# Pressure as a control on the lattice parameter a of Ti2NbAlC2 (P3m1)

The task is to find the pressure at which the lattice parameter a of Ti2NbAlC2 (P3m1) reaches 3.0805 Å, within 0.0030 Å, using r2SCAN calculations in the unnamed plane-wave code. Runs are possible at 0, 3, 6, 9 and 12 GPa only, so the answer has to be one of these settings.

At 0 GPa, the first run yields 3.0972 Å.

The value so far is too high. Since pressure usually shortens the lattice parameters, the next setting is 3 GPa, which gives 3.0815 Å. That result lies close enough to 3.0805 Å, so no further run is needed.